# HfTiO4 (P2_1/c): finding the strain along [100] under uniaxial stress that gives a chosen uniaxial stress

Which strain along [100] under uniaxial stress brings the uniaxial stress of HfTiO4 (P2_1/c) to −1.5 GPa, within 0.4 GPa? Calculations with PBEsol, carried out in the unnamed plane-wave code, settle this. Runs are possible at -2, -1, +1 and +2 % and at no other setting.

We begin at −2 %. The result is −3.5 GPa. The value so far is too low. It is known that more stretching needs more tensile stress. The next setting is therefore −1 %, on the side this points to. It gives −1.8 GPa. The tolerance is satisfied. The search therefore ends.